# Locating the isotropic strain at which TiAl3 (I4/mmm) reaches a target volume per atom

This section describes a search: at which isotropic strain does the volume per atom of TiAl3 (I4/mmm) come to 17.40 Å³, within 0.10 Å³? The calculations were done with r2SCAN, using the unnamed plane-wave code. Keep in mind that calculations can be run only at 0, +3.5, +4.74 and +5.74 %, so the answer has to be one of these settings.

We start at 0 % and obtain 15.65 Å³. The result so far is too low, and a stretched lattice has more volume per atom. On that basis the search continues with +4.74 %, which returns 17.99 Å³. Following a straight line through the last two runs leads to roughly +3.5 %. The closest available setting, +3.5 %, yields 17.36 Å³. That is close enough to the target of 17.40 Å³, and the search stops after three runs.